We ask at which strain along [110] under uniaxial stress the transverse strain of KCdSb (P4/nmm) reaches 0.416 % within 0.040 %, and answer this with AM05 calculations in SIESTA. We compute this quantity only at -1.5, -0.75, +0.75 and +1.5 %.

We start at +0.75 % and obtain -0.207 %.

The value so far is too low. Since a crystal that is stretched in one direction usually shrinks across it, the next run uses -1.5 %, which gives 0.426 %.

This result lies within the tolerance, and the search ends.

Between the runs, an interpolation gives exactly 0.416 % at roughly -1.464 %.